At which pressure does the lattice parameter c of Mg (hcp) come to 5.18 Å, within 0.01 Å? I settle this with PW91 calculations in GPAW. My calculations are restricted to the settings 0, 1.5, 3 and 6 GPa, so I cannot evaluate any value in between.

Run 1 is at 6 GPa. It gives 4.96 Å. The last run left the value too low. Given that pressure usually shortens the lattice parameters, the next setting should be 1.5 GPa. With it I get 5.11 Å. Drawing a straight line through the last two runs puts the target at roughly -0.6 GPa. I take 0 GPa, the nearest available, and get 5.18 Å. With this the target is met, and I close the search after three runs.